This record follows a search for the biaxial strain in the (0001) plane that brings the in-plane stress of ZrSiC2 (P3m1) to −2.400 GPa, within 0.400 GPa. All runs used PBEsol in GPAW. Keep in mind that runs exist for -1.5, -0.75, +0.75 and +1.5 % only.

The search begins with a run at +0.75 %. The result is 2.057 GPa. Given that the value is too high and that more stretching needs more tensile stress, the appropriate next setting is −0.75 %. It yields −2.206 GPa. This is within the tolerance, so the search stops here.